**Looking through crystals of three elements for the right formation energy**

The task is to find which of 15 crystals of three elements has a formation energy of −0.427 eV/atom, within 0.020 eV/atom. We shall calculate the formation energy with PBE in VASP 6.6.1, taking one candidate after another. Here is the mean nearest-neighbour distance of each candidate, as found in earlier calculations.

```
candidate          mean nearest-neighbour distance (Å)
TiCoSn (P6_3/mmc)                                 2.63
Pb3TeSe2 (P-3m1)                                  3.14
AlIn2P3 (P-3m1)                                   2.65
TlSbO3 (R-3)                                      2.14
TiAlMo (P3m1)                                     2.79
In5Sb3As2 (I-4m2)                                 2.77
ReWP4 (Cm)                                        2.27
NbMoAs2 (P2_1/m)                                  2.56
In4SbAs3 (Cmmm)                                   2.88
Zn4Te3Se (P3m1)                                   2.60
TiTaSi2 (P2_1/m)                                  2.50
TaCo6Mo (P-6m2)                                   2.48
Ti2SiC (Pmmn)                                     2.19
Au2PdPt12 (C2/m)                                  2.80
Sc2Ge2B (I4/mmm)                                  2.25
```

A helpful pattern from earlier results on crystals of three elements is that a larger mean nearest-neighbour distance usually comes with a higher formation energy. We follow it when choosing.

The first candidate is TiTaSi2. Its formation energy comes out as −0.606 eV/atom.

That falls short of the target, so we choose a candidate with a larger mean nearest-neighbour distance, namely AlIn2P3 at 2.65 Å. The calculation gives −0.086 eV/atom.

The last two results define a straight line that reaches the target at a mean nearest-neighbour distance of about 2.55 Å. NbMoAs2, with 2.56 Å, is the closest of the remaining crystals, and it gives −0.420 eV/atom.

The result is near enough to −0.427 eV/atom, and this crystal is the one we wanted.